The pressure at which the lattice parameter a of Hf2WMo3N6 (P3m1) reaches 2.887 Å, within 0.001 Å, was determined by calculations with PBEsol in VASP. Calculations are restricted to the settings 0, 1.5, 3, 4.5 and 6 GPa, and no others can be run.

The first run, at 0 GPa, gave 2.901 Å. The run so far gave a value that is too high, and pressure usually shortens the lattice parameters. This points towards 3 GPa, which was run next and gave 2.891 Å. By a linear estimate through the last two runs, about 4.2 GPa would be needed. At 4.5 GPa, the nearest setting available, 2.887 Å was obtained. This lies within the tolerance, and the search was stopped after three runs.